For TiO2 (anatase), the isotropic strain is sought at which the shortest interatomic distance equals 1.828 Å to within 0.006 Å. The runs were made in the unnamed code with PBEsol. Runs are possible at -5.69, -4.64, 0 and +0.2 % and at no other settings.

A first run was made at 0 %, giving 1.928 Å. It is known that stretching the lattice lengthens the bonds. As the current value is too high, -5.69 % is chosen for the next run, and a value of 1.808 Å is obtained. According to a straight line through the last two points, the target lies at about -4.74 %. A run at the nearest setting, -4.64 %, yielded 1.830 Å. The result lies within the tolerance of the target, and no further runs are made. In total, three runs were required.